### A search among crystals of space group P4/mmm for a given net spin moment per atom

The target is a net spin moment per atom of 1.3 μB, within 0.1 μB. There are 13 crystals of space group P4/mmm to choose from. Each is calculated in turn with r2SCAN in the unnamed code. The crystal structures were relaxed beforehand with another method, PBEsol.

We start from known values of the density of states near the Fermi level. Earlier calculations give them for all candidates, as listed below.

```
candidate  DOS within 0.2 eV of the Fermi level (states/eV per atom)
K2MnCoF6                                                       0.111
Fe6AuPt                                                        0.954
Fe2NiRu                                                        1.206
In2CoNi                                                        0.424
Ba2VMnO6                                                       0.182
Sr2FeRuO6                                                      0.217
CdCoPb2O4                                                      0.537
Fe4CoPd5                                                       0.635
Fe2Ni2N                                                        0.621
FeNi6Pt                                                        0.965
Fe6CuPt                                                        0.847
Fe6AgPt                                                        0.958
VZn2Ge                                                         0.548
```

We choose candidates using a trend in earlier results for crystals of space group P4/mmm. In these, the net spin moment per atom is mostly larger when the density of states near the Fermi level is higher.

1. First, Ba2VMnO6 is calculated. The result is 0.4 μB.
2. The value falls short of the target. Fe2Ni2N, whose density of states near the Fermi level is higher at 0.621 states/eV per atom, is calculated next. It gives 1.3 μB.

The result is close enough to the target of 1.3 μB. This crystal is the answer, found after two runs.